## A target electron affinity among films that contain silicon

Among 11 films that contain silicon, I look for one with an electron affinity of 3.26 eV, allowing 0.10 eV either way. Each candidate is calculated separately with HSE06@PBE in GPAW 26.7.0. Before these calculations, I relaxed the crystal structures with r2SCAN.

Earlier calculations give the band gap of each candidate, listed in the table below.

| candidate | crystal structure | film | band gap (eV) |
|---|---|---|---|
| Y2Si2O7(010) | P2_1/c | 10.8 Å | 5.84 |
| SrGaSiH(11-20) | P3m1 | 4.2 Å | 1.10 |
| Li2SiO3(110) | Cmc2_1 | 4.6 Å | 5.80 |
| Rb2SiF6(110) | Fm-3m | 8.9 Å | 8.63 |
| K2SiF6(110) | Fm-3m | 11.4 Å | 8.99 |
| SiGeO4(001) | P2/c | 9.3 Å | 5.35 |
| ZnSiP2(110) | I-42d | 3.8 Å | 2.29 |
| MgSiO3(001) | C2/c | 9.8 Å | 4.97 |
| SiGe2Sn(110) | I-42d | 4.2 Å, H-capped | 2.56 |
| Ca2Si(111) | antifluorite | 4.1 Å | 0.98 |
| Si2Ge2F(0001) | – | 13 Å, H-capped, F at the surface | 1.15 |

Earlier results for films that contain silicon show that those with a larger band gap mostly have a smaller electron affinity. I use this to guide my choice.

1. I begin the search with Li2SiO3(110) and obtain an electron affinity of 2.02 eV.
2. Too low, so the next candidate should have a smaller band gap. I pick SiGe2Sn(110), with 2.56 eV, which gives 2.72 eV.
3. Since the value is too low, I choose a crystal with a smaller band gap, namely Si2Ge2F(0001) at 1.15 eV. Its result is 6.35 eV.
4. If I draw a straight line through the last two results, the target falls at a band gap of about 2.35 eV. The closest remaining candidate is ZnSiP2(110), at 2.29 eV, and it yields 4.04 eV.

If the results so far and the search rule are right, the wanted crystal has a band gap between 2.29 eV and 2.56 eV. I find no untried candidate in that range, so I end the search here. The closest I got was SiGe2Sn(110), at 2.72 eV, against a target of 3.26 eV.